Using GPAW with PBE, we determine the share of Sn replaced by Hf at which the volume per atom of SiGeSn2O8 (Immm) comes to 10.68 Å³, allowing a tolerance of 0.01 Å³. Runs are limited to 0, 25, 50, 75 and 100 %, and no intermediate settings are available.

The initial calculation at 50 % yields 10.80 Å³. Because this is above the target and one run cannot show the trend, a second run at 100 % is needed. It yields 10.92 Å³.

The direction was wrong, so the search continues on the other side, at 25 %. It yields 10.72 Å³. A straight line through the last two runs reaches the target at about 10 %. The nearest available setting is 0 %, which gives 10.65 Å³. The target of 10.68 Å³ falls between the results obtained for 0 % and 25 %, two adjacent settings, and both miss it by more than the tolerance. The search therefore ends with 0 % as the closest setting, at 10.65 Å³. A straight line through the two results reaches the target near 11 %.

All runs mentioned in this section appear in the table that follows, arranged in the order of their execution.

| share replaced (%) | volume per atom (Å³) |
|---|---|
| 50 | 10.80 |
| 100 | 10.92 |
| 25 | 10.72 |
| 0 | 10.65 |